### Li2NbBiSe6 (R-3): determination of the pressure that yields a specified volume per atom

For Li2NbBiSe6 (R-3), the pressure was sought at which the volume per atom equals 21.3 Å³ to within 0.1 Å³, using CP2K with PBEsol. The runs are restricted to the settings 0, 1.5, 3 and 6 GPa.

The first run, at 1.5 GPa, gave 21.9 Å³.

As the result is too high and pressure lowers the volume per atom, the search was moved accordingly. With 3 GPa, 21.3 Å³ was obtained. This lies within the tolerance, and the search was completed.